The task is to find the share of Zr replaced by Ti at which Zr4HfN5 (Immm) has a lattice parameter c of 16.08 Å, within 0.05 Å. Calculations with PBEsol, run in VASP, provide the answer. The available runs cover 0, 25, 50, 75 and 100 % and nothing in between.

The first run, at 50 %, gives 15.65 Å. The value is below the target. One point gives no direction, so we try 0 % next and get 16.08 Å. This result falls inside the tolerance, and the search stops here.